The question considered here is which of 13 crystals that contain germanium reaches a maximum lasting d-shell moment of 1.85 μB to within 0.10 μB. Calculations in w2dynamics with PBEsol+DMFT address it, candidate by candidate. The crystal structures used in these calculations had previously been relaxed with r2SCAN. DMFT describes the paramagnet at 600 K. The following table lists the maximum instantaneous d-shell moment of the candidates, taken from earlier calculations.

```
candidate,max. instantaneous moment of a d shell (μB)
SrPd2Ge2 (I4/mmm),0.708
FeGePb (P4_2/mcm),2.369
MoGeO2 (R-3m),1.634
VGe (P2_13),1.911
TaRuGe (P-6m2),1.478
Ti2MoSi4Ge2 (C222),1.719
CoGe2 (fluorite),1.332
Mn3CdGe2 (P6/mmm),3.153
TaNbGe (I4/mmm),1.742
Co2SiGe (P2_1),1.337
ZrTiSi3Ge (C2),1.620
Mn3Cd2Re3Ge4 (Cmmm),3.346
SrNiGe3 (I4mm),0.973
```

As earlier results for crystals that contain germanium show, those with a larger maximum instantaneous d-shell moment mostly have a larger maximum lasting d-shell moment as well, and this relationship informs the order in which candidates are examined.

1. As the first candidate, Mn3Cd2Re3Ge4 is calculated, yielding a maximum lasting d-shell moment of 3.12 μB.
2. Since the result exceeds the target, the next candidate is chosen with a smaller maximum instantaneous d-shell moment. This is FeGePb, with a maximum instantaneous d-shell moment of 2.369 μB, and its calculation yields 1.88 μB.

The result matches the target of 1.85 μB within the tolerance, so this crystal is identified as the one sought.